Which pressure gives Sr2HfSnO6 (P4/mmm) a lattice parameter c of 8.086 Å? A deviation of up to 0.007 Å is accepted. The lattice parameter c is calculated with PBEsol in VASP. Calculations can be done for 0, 2.5, 5, 7.5 and 10 GPa and for no other setting.

We start at 0 GPa and get 8.121 Å. So far the result is too high. We know that pressure usually shortens the lattice parameters. That points to 5 GPa, which gives 8.047 Å.

Assuming a straight line through the last two runs, the target falls at about 2.4 GPa. The nearest setting, 2.5 GPa, gives 8.082 Å. This is within the tolerance. The search ends.